Target: an entropy at 298 K of 16.2 J/(K·mol of atoms) for ZrN (rock salt), within 0.2 J/(K·mol of atoms). Variable: share of Zr replaced by Sc. Method: PBEsol in VASP. The calculations can be done at 0, 25, 50, 75 and 100 % and at no other setting.

First run: 0 %, giving 18.8 J/(K·mol of atoms).

A value that is too high at an end setting leaves one direction open. The search takes that direction. 25 % gives 17.3 J/(K·mol of atoms).

A straight line through the last two runs reaches the target at about 43 %. The nearest available setting is 50 %. It gives 16.1 J/(K·mol of atoms).

That meets the tolerance, and the search stops after three runs.